## Reaching a target in-plane stress in KLiTa2O6 (R3) by adjusting the biaxial strain in the (0001) plane

Which biaxial strain in the (0001) plane gives KLiTa2O6 (R3) an in-plane stress of 1.2 GPa, within 0.3 GPa? Calculations with PBEsol, carried out in VASP 6.6.1, settle this. No settings other than -1.5, -0.75, +0.75 and +1.5 % can be run.

The search begins at +1.5 %, which yields 2.4 GPa. Because more stretching needs more tensile stress, the search can respond to a value that is too high in a definite way. It continues with -0.75 %. That run gives -1.3 GPa. Drawing a straight line through the two latest points places the target near +0.77 %. The run is made at +0.75 %, the nearest available setting, and gives 1.3 GPa. This lies within the tolerance of the target, and the search ends.